### Search among crystals of four elements for a set mean nearest-neighbour distance

Question: which of 16 crystals of four elements has a mean nearest-neighbour distance of 1.900 Å, within 0.040 Å? The mean nearest-neighbour distance is calculated for one candidate at a time, with PET-MAD-S 1.6+D3(BJ) in UPET 0.3.1.

For each candidate the table gives the mean atomic mass, which is known beforehand.

| candidate | structure | mean atomic mass (u) |
|---|---|---|
| SrCa2SnF8 | P4mm | 36.5 |
| SiGe2Pb3C6 | P31m | 72.3 |
| ZrHf3Sn4S16 | P2/m | 67.3 |
| ZrHfTi2Se8 | Pmm2 | 83.1 |
| Mo4Te2SeS5 | Pm | 73.2 |
| Si8GeSnC10 | Pm | 26.8 |
| SiGe4SnN8 | Pm | 39.2 |
| ScSbTe2Se | R3m | 100.2 |
| TiSn3Se4S4 | P3m1 | 70.7 |
| LaBiS2O | P4/nmm | 85.6 |
| Ta2Nb4AsP5 | Imm2 | 80.3 |
| GaIn7TeSe7 | P3m1 | 97.1 |
| In8Te3Se3S2 | Pm | 100.1 |
| GeSnSeS3 | P3m1 | 61.1 |
| BaSrI2F2 | R-3m | 86.1 |
| In4TeSe2S | R3m | 97.1 |

Guide for the choice: in earlier results for crystals of four elements, mean atomic mass and mean nearest-neighbour distance mostly rise together.

First candidate: SiGe2Pb3C6, with a mean nearest-neighbour distance of 2.001 Å. Since the value is too high, a crystal with a lower mean atomic mass is chosen next. This is ZrHf3Sn4S16, with 67.3 u, and it gives 2.552 Å. The rule of thumb fails for ZrHf3Sn4S16: its result lies further off. The mean atomic mass is only a rough guide. To bring the value down, Si8GeSnC10 is chosen (mean atomic mass 26.8 u, lower). Result: 1.891 Å. This crystal fits the target, and the search ends after three runs.